Calculations with LDA in SIESTA are run on one candidate at a time to find which of 12 crystals of three elements has an elastic constant C11 of 132 GPa, within 5 GPa.

Earlier calculations supply the formation energy of the candidates, and the table below gathers these values.

| candidate | structure | formation energy (eV/atom) |
|---|---|---|
| ZrTiSe4 | P-3m1 | -1.2837 |
| ZnSnO2 | I4mm | -1.5441 |
| In4Sb3P | P-43m | -0.0859 |
| TiSiO4 | F-43m | -3.1276 |
| ZrTiS4 | P-3m1 | -1.6741 |
| Hg3Te2Se | I-4m2 | -0.1506 |
| SnPbO2 | P4mm | -1.4422 |
| CuAgBr2 | P3m1 | -0.4170 |
| Sc3AlN | Pm-3m | -1.4024 |
| NaLi5As2 | P3m1 | -0.7115 |
| ScGe4Sn3 | Pm-3m | -0.0075 |
| Be5SeS4 | I-4m2 | -1.0921 |

For crystals of three elements, earlier results show that the formation energy and the elastic constant C11 mostly move in opposite directions, with a higher formation energy usually meaning a lower elastic constant C11. This pattern guided which candidates were tried. Calculating ZrTiS4 first yields an elastic constant C11 of 148 GPa. Since the value lies above the target, the search moves to a higher formation energy and takes SnPbO2 (-1.4422 eV/atom), which yields 96 GPa. According to a linear estimate based on the last two results, a formation energy of about -1.6027 eV/atom should meet the target. Of the remaining candidates, ZnSnO2 lies closest at -1.5441 eV/atom, and the calculation returns 128 GPa. That result matches the target of 132 GPa, so this crystal is the one that was sought.